One candidate at a time, PBEsol calculations in VASP give the minimum direct gap of 9 crystals of space group R3m, until one reaches 4.06 eV within 0.06 eV.

Earlier calculations give the volume per atom of each candidate:

| candidate | volume per atom (Å³) |
|---|---|
| RbLiTa2O6 | 12.8 |
| ScAlGa2N4 | 9.6 |
| Ga7As3P4 | 21.2 |
| AgNO3 | 12.0 |
| Al2O3 | 9.1 |
| Tl3AsO3 | 20.0 |
| Hf2CoAuSn2 | 19.9 |
| KLaAsCl | 31.1 |
| YTaNi2Sn2 | 19.0 |

The choice of candidate follows a pattern seen earlier for crystals of space group R3m. Where the volume per atom is larger, the minimum direct gap is mostly smaller. For Hf2CoAuSn2, calculated first, the result is 0.97 eV. Too low. The next candidate should have a smaller volume per atom, so we take ScAlGa2N4 (9.6 Å³). Its result is 1.95 eV. This is too low, so a crystal with a smaller volume per atom is next: Al2O3, with 9.1 Å³. It gives 4.07 eV. This crystal is therefore the one sought, and the search ends after three runs.